Among 14 crystals that contain lutetium, a crystal with an effective electron mass of 0.466 mₑ, within 0.030 mₑ, was sought. The effective electron mass was calculated for one candidate at a time with LAK in VASP 6.6.1. For each candidate, the band gap is available from earlier calculations and is given in the following table.

```
candidate          band gap (eV)
LuYAl2O6 (P4/mmm)           3.58
LuYF6 (P2/m)                7.83
LuSc2AlO6 (P-6m2)           4.22
LuScO3 (R3m)                3.48
LuGaO3 (P6_3/mmc)           3.10
LuScIn2N4 (Cm)              1.87
La2LuAlO6 (C2/m)            4.34
LuScO3 (P3m1)               4.17
LaLuF6 (P2/m)               7.16
LaLuAl2O6 (R32)             5.56
LaLuAl2O6 (Imm2)            5.12
LuYAl2O6 (R32)              5.99
LuYH6O6 (P-6)               4.17
CsLuS2 (R-3m)               2.66
```

Within crystals that contain lutetium, earlier results link a larger band gap to a larger effective electron mass in most cases. The candidates were chosen on this basis.

1. The search starts with LaLuAl2O6 (Imm2), which gives 0.848 mₑ.
2. Since the value exceeds the target, LuScO3 (R3m) was taken next because of its smaller band gap of 3.48 eV. The result is 0.911 mₑ.
3. Against the rule of thumb, LuScO3 (R3m) lies further from the target. Other factors than the band gap evidently matter. The search continues. Since the value exceeds the target, LuScIn2N4 was taken next because of its smaller band gap of 1.87 eV. The result is 0.184 mₑ.
4. A straight line through the last two results puts the target at a band gap of about 2.49 eV. Of the remaining candidates, CsLuS2 (2.66 eV) comes nearest and gives 0.460 mₑ.

This crystal is the one sought, and the search ends after four runs.